Density of states near the Fermi level as a selection criterion for crystals with the cubic Laves structure that contain nickel

From a set of 9 crystals with the cubic Laves structure that contain nickel, a crystal with a density of states near the Fermi level of 1.19 states/eV per atom, allowing a deviation of 0.01 states/eV per atom, is to be found. Each candidate is calculated individually in VASP 6.6.1 at the r2SCAN level. Below, each candidate is listed with its volume per atom from earlier calculations.

| candidate | volume per atom (Å³) |
|---|---|
| LaNi2 | 16.259 |
| LuNi2 | 14.381 |
| Fe2Ni | 11.991 |
| YNi2 | 15.073 |
| CaNi2 | 15.055 |
| HfNi2 | 13.431 |
| ZrNi2 | 13.776 |
| ScNi2 | 13.418 |
| TiNi2 | 12.240 |

The choice of candidates is guided by earlier results for crystals with the cubic Laves structure that contain nickel, in which a larger volume per atom mostly goes with a lower density of states near the Fermi level.

1. For ZrNi2, the first candidate, the calculated density of states near the Fermi level is 0.92 states/eV per atom.
2. A smaller volume per atom is sought in the next candidate because the last result lies below the target. This leads to TiNi2, with 12.240 Å³, which gives 1.19 states/eV per atom.

The target is thereby met within the tolerance, and this crystal is taken as the one looked for.